# Finding the strain along [001] under uniaxial stress at which YNi2Si2 (I4/mmm) reaches a chosen transverse strain

Calculations with PBEsol in the unnamed plane-wave code are used to find out which strain along [001] under uniaxial stress brings the transverse strain of YNi2Si2 (I4/mmm) to -0.34 %, to within 0.07 %. Only a fixed set of settings is available for the runs, namely -2, -1, +1 and +2 %.

The value at -1 %, the first setting tried, is 0.34 %.

Because a crystal that is stretched in one direction usually shrinks across it, and the value at this point is too high, it makes sense to move to +1 %. This run gave -0.35 %. This meets the target of -0.34 % within the tolerance, and the search ends.